Among 16 crystals that contain arsenic, the aim is one with a band gap of 1.33 eV, give or take 0.10 eV. The band gap is calculated with HSE06 in VASP for one candidate after another. These values rest on structures that had already been relaxed with a different method, PBEsol.

The mean atomic mass of every candidate is already known and is listed below.

```json
[
  {"candidate": "AlB3As4", "structure": "P-43m", "mean atomic mass (u)": 45},
  {"candidate": "Ga5InSbAs5", "structure": "P3m1", "mean atomic mass (u)": 80},
  {"candidate": "Al2SbAs", "structure": "Pmm2", "mean atomic mass (u)": 63},
  {"candidate": "Al3In3Sb4As2", "structure": "Cm", "mean atomic mass (u)": 89},
  {"candidate": "Hg2BiSbAs2", "structure": "Pm", "mean atomic mass (u)": 147},
  {"candidate": "Mg3BiAs2P", "structure": "P-6m2", "mean atomic mass (u)": 66},
  {"candidate": "LaFeAs2O6", "structure": "R3m", "mean atomic mass (u)": 44},
  {"candidate": "LuCuAsI", "structure": "P3m1", "mean atomic mass (u)": 110},
  {"candidate": "GaInSbAs", "structure": "R3m", "mean atomic mass (u)": 95},
  {"candidate": "Al2Sb2AsP3", "structure": "P3m1", "mean atomic mass (u)": 58},
  {"candidate": "Ga2In4Sb3As3", "structure": "P3m1", "mean atomic mass (u)": 99},
  {"candidate": "KTl2AsO4", "structure": "I-42m", "mean atomic mass (u)": 73},
  {"candidate": "Sn6BiAs", "structure": "R3m", "mean atomic mass (u)": 125},
  {"candidate": "Al5As2P3", "structure": "I-4m2", "mean atomic mass (u)": 38},
  {"candidate": "Ga2SbAs", "structure": "P-4m2", "mean atomic mass (u)": 84},
  {"candidate": "ScGaAs2O8", "structure": "P-4", "mean atomic mass (u)": 33}
]
```

Among crystals that contain arsenic, a higher mean atomic mass has mostly gone together with a smaller band gap in earlier results, and that pattern guides the search.

A calculation for LaFeAs2O6 opens the search and yields 3.35 eV. Too high, then. Next is Ga2SbAs, whose mean atomic mass of 84 u is higher, and it yields 0.67 eV. By a linear estimate from the last two results, the target lies near a mean atomic mass of 74 u. The closest remaining candidate is KTl2AsO4, at 73 u, which yields 1.36 eV. This crystal fits, and the search ends here.